### Finding the pressure that gives Li2AuGe (F-43m) a chosen volume per atom

We want the volume per atom of Li2AuGe (F-43m) to equal 15.06 Å³, within 0.04 Å³. The setting we vary is the pressure. Each run is a PBE calculation in SIESTA. Keep in mind that only a few settings are available. They are 0, 1.5, 3 and 4.5 GPa.

First we try 0 GPa. We obtain 15.36 Å³. The current value is too high. Here the physics helps, since pressure lowers the volume per atom. The next setting is therefore 3 GPa. It gives 14.76 Å³. Draw a straight line through the last two runs. It reaches the target at about 1.5 GPa. The nearest available setting is 1.5 GPa, which gives 15.04 Å³. This value lies within the tolerance. The search ends after three runs.